We want to find the pressure at which MnNi (CsCl type) has a lattice parameter a of 2.87 Å, give or take 0.01 Å. To do so, we run calculations with PBE in GPAW 26.7.0. It helps to keep in mind that the calculations cover just 0, 4, 8 and 16 GPa, and nothing beyond these settings.

We begin at 0 GPa, which gives 2.92 Å. With the current result too high, physics offers a clear hint: pressure usually shortens the lattice parameters. Following that hint, the search moves to 4 GPa, which gives 2.89 Å. The last two points, joined by a straight line, suggest about 6.7 GPa. So the next run is at 8 GPa, the nearest setting, with a result of 2.87 Å. That result lies within the tolerance, and the search ends here, after three runs.

The table below lists every run described above, in the order in which it was carried out.

```json
[
  {"pressure (GPa)": 0, "a (Å)": 2.92},
  {"pressure (GPa)": 4, "a (Å)": 2.89},
  {"pressure (GPa)": 8, "a (Å)": 2.87}
]
```